This exercise finds the biaxial strain in its plane giving In2Te3 (single layer) a film height of 6.90 Å, within 0.01 Å. All runs are LDA calculations in GPAW 26.7.0. The calculations can be set up for the following settings and no others: 0, +0.75, +1.5 and +2.25 %.

At 0 %, the first calculation yields 6.94 Å.

The first result, taken at an end of the range, was too high. This leaves only one direction open. Running with +1.5 % gives 6.84 Å.

The last two runs define a line that meets the target near +0.60 %. Running at +0.75 %, the nearest setting, gives 6.89 Å.

The value is close enough to the target, so the search ends after three runs.

The following table summarizes every run in the order in which it was performed.

```
strain (%)  height (Å)
0                 6.94
1.5               6.84
0.75              6.89
```